**WMoO6 (single layer): setting the band gap by varying the biaxial strain in its plane**

The aim is to find the biaxial strain in its plane that brings the band gap of WMoO6 (single layer) to 1.089 eV, with a tolerance of 0.020 eV. Runs were done with PBE in GPAW. Only a fixed set of settings can be used for the runs, namely -0.8, 0, +0.8 and +1.6 %.

Starting at 0 %, the result is 1.212 eV.

As the result is too high and the direction is not yet clear from one point, +1.6 % was tried as well. This gives 1.459 eV.

The linear estimate based on the last two points is about −0.80 %. Since −0.8 % is the nearest setting that can be used, it was run next and yields 1.090 eV.

The target of 1.089 eV is thus met within tolerance, and the search stops here.